The goal is a Young's modulus of 59.95 GPa, within 3.00 GPa, and the candidates are 10 crystals that contain calcium. Calculations with PET-MAD-S 1.6+D3(BJ) in UPET are done for one candidate at a time. Earlier calculations give the mean nearest-neighbour distance of each candidate, as listed below.

| candidate | mean nearest-neighbour distance (Å) |
|---|---|
| Ca2ZrHfS6 (R3) | 2.585 |
| Ca4CBr4 (I4/mmm) | 2.781 |
| SrCa2SbN (P4/mmm) | 2.654 |
| SrCa2AsN (P4/mmm) | 2.595 |
| Cs4RbCa2As3 (I4/mmm) | 3.440 |
| Ca2Mg4Bi3Sb (Cm) | 2.953 |
| Ca4SeS3 (Pm-3m) | 2.865 |
| CaS (rock salt) | 2.835 |
| CaMgZn4As4 (P2/m) | 2.561 |
| Ba3CaBr8 (Pm-3m) | 3.178 |

The selection is guided by a trend seen in earlier results for crystals that contain calcium: a larger mean nearest-neighbour distance mostly comes with a lower Young's modulus.

First, Ca4CBr4 is calculated, giving 67.79 GPa.

That is too high. A candidate with a larger mean nearest-neighbour distance is needed, so Ca4SeS3 (2.865 Å) comes next and gives 97.66 GPa.

Contrary to the rule of thumb, Ca4SeS3 moved the result further from the target. This shows that the mean nearest-neighbour distance is not all that matters. We continue. Since the value is too high, the next choice is Ba3CaBr8, with a larger mean nearest-neighbour distance of 3.178 Å. The result is 24.97 GPa.

A linear estimate from the last two results places the target near a mean nearest-neighbour distance of 3.027 Å. The closest remaining candidate is Ca2Mg4Bi3Sb (2.953 Å), which gives 61.09 GPa.

With 61.09 GPa, Ca2Mg4Bi3Sb meets the target of 59.95 GPa. This took four runs.